Task: pick out, from 9 films that contain silicon, one with a band gap of 2.411 eV (within 0.070 eV). The band gap comes from r2SCAN runs in VASP, one crystal per run. Below is the mean nearest-neighbour distance for each candidate. These values come from earlier calculations.

| candidate | crystal structure | film | mean nearest-neighbour distance (Å) |
|---|---|---|---|
| TiSiO4(100) | C2/m | 13.3 Å | 1.79 |
| ZrCuSiP(100) | P4/nmm | 3.6 Å | 2.37 |
| Si2SnN4(010) | P2_1/m | 6.1 Å | 1.72 |
| HfSiO4(010) | Cmmm | 9.8 Å | 1.85 |
| Si3N4(0001) | P6_3/m | 7.3 Å | 1.67 |
| ZnSiAsP(010) | Cc | 11.6 Å | 2.30 |
| BSi2As(110) | I-42d | 7.2 Å | 2.04 |
| ScAuSi(11-20) | P-6m2 | 4.2 Å | 2.61 |
| PtIrSiGe(010) | Pmn2_1 | 11.0 Å | 2.44 |

Earlier work on films that contain silicon helps here. In those crystals, the band gap mostly falls as the mean nearest-neighbour distance rises. So we pick candidates accordingly.

First up is BSi2As(110), with a result of 0.000 eV. A smaller mean nearest-neighbour distance should bring the value up. So we try Si3N4(0001), at 1.67 Å. The result is 2.370 eV. That is the crystal we wanted. It took two runs.